This part of the report searches for the pressure that gives CoNi3SiGe (P3m1) a volume per atom of 10.341 Å³, within 0.020 Å³, based on calculations with LDA in CP2K. Only the settings 0, 3, 6 and 9 GPa were available for the runs.

Starting at 0 GPa, the calculation returns 10.580 Å³.

It is known that pressure lowers the volume per atom. As the current value was too high, this pointed towards 3 GPa, and that run returned 10.452 Å³.

The last two runs give a straight line that meets the target at roughly 5.6 GPa, and the run at the closest available setting, 6 GPa, gives 10.332 Å³.

This is close enough to the target of 10.341 Å³, so the search ended after three runs.

All the runs discussed so far are summarised below in the sequence in which they were performed.

```
pressure (GPa)  volume per atom (Å³)
0                             10.580
3                             10.452
6                             10.332
```